Among 10 crystals that contain oxygen, the aim was to find one with a minimum direct gap of 1.942 eV, within 0.100 eV. Each candidate was calculated separately with PBE in Quantum ESPRESSO 7.5.

Before the search, the formation energy of each candidate was collected from earlier calculations:

```
candidate            formation energy (eV/atom)
NaLaSn2O6 (P4/mmm)                       -2.045
HfSi3O8 (P2)                             -2.677
Ca2ZrSnO6 (Fm-3m)                        -2.614
AlBiO3 (C2/m)                            -1.887
Zn5CdO6 (Cm)                             -1.328
Ba3HfTi2O9 (P4/mmm)                      -3.169
LuYAl2O6 (Fm-3m)                         -3.138
AlInO3 (R-3)                             -2.218
Au2AsPO8 (C2)                            -0.978
La2LuAlO6 (R-3)                          -3.366
```

For crystals that contain oxygen, earlier results had shown that a higher formation energy mostly went with a smaller minimum direct gap. The next candidate was chosen with this in mind. I started with Au2AsPO8, which gave 1.729 eV. To bring the value up, a candidate with a lower formation energy was needed. The choice was Zn5CdO6, at -1.328 eV/atom, and its result was 0.451 eV. For Zn5CdO6, the result went the wrong way, against the rule of thumb. The formation energy was therefore not the whole story, and the search continued. Since the result was below the target, I moved to a lower formation energy and took NaLaSn2O6 (-2.045 eV/atom). This gave 1.903 eV. Since this was close enough to 1.942 eV, this crystal was the one looked for and the search ended after three runs.